Screening crystals of three elements by Debye temperature

Which crystal, of 10 crystals of three elements, reaches a Debye temperature of 690 K, within 10 K? Candidates are calculated singly with PET-OMAD-S in UPET. Known values of the mean nearest-neighbour distance, from earlier calculations:

```
candidate	structure	mean nearest-neighbour distance (Å)
BeAl2Rh3	P-3m1	2.492
GaIn4As5	I-4m2	2.590
ZrTa3Si4	Pm	2.531
Mg3Te2Se	P3m1	2.675
GaIn3N4	Cm	2.052
ZrTiN2	P-6m2	2.173
MgScGe	P6_3/mmc	2.763
Pb3Te2S	P-3m1	3.098
Pt6SiGe2	P-6	2.458
Ti2CdPb	Pmmm	2.951
```

Earlier results for crystals of three elements show that those with a larger mean nearest-neighbour distance mostly have a lower Debye temperature. This guides the choice of candidate. First: GaIn4As5. Result: 238 K. Since the value is too low, ZrTiN2 is tried next for its smaller mean nearest-neighbour distance of 2.173 Å. It gives 697 K. That matches 690 K within the tolerance. The search stops after two runs.